Finding the strain along [001] under uniaxial stress at which Al3As2P (I-4m2) reaches a given volume per atom

For Al3As2P (I-4m2), the strain along [001] under uniaxial stress was sought at which the volume per atom equalled 22.82 Å³ to within 0.02 Å³. The runs used PBE in VASP. Only the settings 0, +1.2, +2.4 and +3.6 % were available for the runs.

The search began at 0 %, which gave 22.61 Å³.

The current value was too low, and stretching a crystal usually gives it more volume. Accordingly, +2.4 % was chosen as the next setting. Its run gave 22.81 Å³. The tolerance was met at this point, and the search ended.